For Cs2PtBr6 (Fm-3m), the thickness of a film with (110) faces is sought at which the minimum direct gap equals 1.171 eV to within 0.010 eV. The calculations employ PBEsol and were run in SIESTA. The available settings are limited to 3.8, 7.5, 11.3 and 15 Å, and calculations at intermediate values are not possible.

The initial run was made at 3.8 Å and produced 1.736 eV. The first run used the setting at one end of the range, and its value came out too high. That leaves only the settings on one side, so 11.3 Å is tried next. It gives 1.196 eV. As the last step did not go far enough, though in the right direction, the next setting was 15 Å. It produced 1.172 eV. The tolerance is met, and the search is accordingly closed.